**Progress on finding the share of P replaced by Sb that gives InP (zinc blende) the wanted Debye temperature**

The question for this part of the work was at what share of P replaced by Sb the Debye temperature of InP (zinc blende) comes to 252.1 K, within 5.0 K. We answered it with PBEsol calculations in VASP 6.6.1. The set of settings we were able to run comprises 0, 25, 50, 75 and 100 % and nothing else.

The search opened with a run at 0 %, which gave 292.8 K. Since the first result was too high and had come from a setting at the edge of the range, every remaining candidate lay on a single side of it. The search moved to 50 %, and this run gave 227.8 K. From a linear estimate based on the last two runs we expected the target at about 31 %, so we ran at 25 %, the closest setting available, and obtained 254.4 K. That is close enough to the target of 252.1 K, and no further runs were needed.